We want to know at which strain along [111] under uniaxial stress the electronic permittivity of SiC (zinc blende) comes to 6.990, allowing 0.006 either way. PBE calculations in VASP will tell us. Keep in mind that runs exist for -3, -1.5, 0, +1.5 and +3 % only.

Starting at -1.5 %, we obtain 6.974.
Too low so far. Since one run says nothing about the direction, we add a run at 0 %. It gives 7.003.
The target of 6.990 sits between the results for -1.5 % and 0 %, but no setting lies between these two, and neither result is within the tolerance. The closest is 0 %, with 7.003. A straight line through both results hits the target at about -0.7 %.